We want to know at what pressure the density of Co3NiSi8 (Cmmm) comes to 5.309 g/cm³, give or take 0.020 g/cm³. To find out, we run PBEsol in VASP. The settings we are able to run are 0, 5, 10 and 15 GPa, and no others.

The first setting is 0 GPa, which gives 5.068 g/cm³.

A value that is too low has to be corrected, and because pressure raises the density, the correction means going to 5 GPa. That run gives 5.197 g/cm³.

A straight line through the last two runs reaches the target at about 9.3 GPa. The nearest setting available is 10 GPa, which gives 5.314 g/cm³.

That falls within the tolerance, so the search is finished.